### A search among crystals that contain nickel for a chosen Fermi velocity

Among 10 crystals that contain nickel, I looked for one with a Fermi velocity of 3.44 ×10⁵ m/s, within 0.10 ×10⁵ m/s, calculating the Fermi velocity with PBEsol in Quantum ESPRESSO for one candidate at a time.

The following table gives the mean nearest-neighbour distance of the candidates, taken from earlier calculations.

| candidate | structure | mean nearest-neighbour distance (Å) |
|---|---|---|
| NiMo2 | fluorite | 2.4607 |
| MnNiAgGe | F-43m | 2.6206 |
| MgNi2Sb | Heusler | 2.6411 |
| AlCoNi | P3m1 | 2.4578 |
| MnNi3 | P-6m2 | 2.4217 |
| InNi2Au | F-43m | 2.6590 |
| NiPtIrRu | Pmmm | 2.6516 |
| InNi2Ag | Heusler | 2.6277 |
| CrFeNiCu | P4mm | 2.4226 |
| NiCuSn | P3m1 | 2.4922 |

In earlier results for crystals that contain nickel, the mean nearest-neighbour distances and Fermi velocities mostly rise together, a larger mean nearest-neighbour distance going with a higher Fermi velocity. I used this when choosing among the candidates.

The first candidate was NiCuSn, for which the Fermi velocity came out as 5.69 ×10⁵ m/s. As the value was too high, I moved to MnNi3, whose mean nearest-neighbour distance of 2.4217 Å is smaller. It gave 2.24 ×10⁵ m/s. The last two results, taken on a straight line, point to a mean nearest-neighbour distance of about 2.4462 Å. With 2.4578 Å, AlCoNi comes nearest of the remaining candidates, and its result was 2.28 ×10⁵ m/s. As the value was too low, I moved to NiMo2, whose mean nearest-neighbour distance of 2.4607 Å is larger. It gave 3.65 ×10⁵ m/s. I regret that the search ended without finding a crystal that meets the requirement. By the rule that guided it and by the results obtained, the mean nearest-neighbour distance of the wanted crystal should fall between 2.4578 Å and 2.4607 Å. No untried candidate lies in that interval. Of all the crystals computed, NiMo2 came closest, with 3.65 ×10⁵ m/s.